The target is a formation energy of -0.19 eV/atom, within 0.02 eV/atom, among 10 crystals that contain aluminium. Each candidate is calculated in turn with RPBE+D3, using VASP. Earlier calculations give the mean nearest-neighbour distance of each candidate, as listed below.

| candidate | mean nearest-neighbour distance (Å) |
|---|---|
| Al4SeS3 (P-3m1) | 2.36 |
| Al2TeSe (R3m) | 2.56 |
| LiAlSi (P4/nmm) | 2.57 |
| AlGaIn2O6 (P-6m2) | 1.99 |
| Al4SbAs3 (P3m1) | 2.50 |
| Al2SbAs (P-4m2) | 2.55 |
| AlGaIn2Se6 (P-6m2) | 2.60 |
| Al2CdTe4 (I-4) | 2.67 |
| Al4SeS3 (P-6m2) | 2.36 |
| AlGaIn2S6 (P-6m2) | 2.46 |

Earlier results for crystals that contain aluminium show that those with a larger mean nearest-neighbour distance mostly have a higher formation energy. This guides the choice among the candidates.

1. Al2SbAs comes first. Its formation energy is -0.29 eV/atom.
2. The value is below the target. A candidate with a larger mean nearest-neighbour distance, LiAlSi at 2.57 Å, gives -0.18 eV/atom.

This crystal matches the target of -0.19 eV/atom and is the one that was looked for. The search ends after two runs.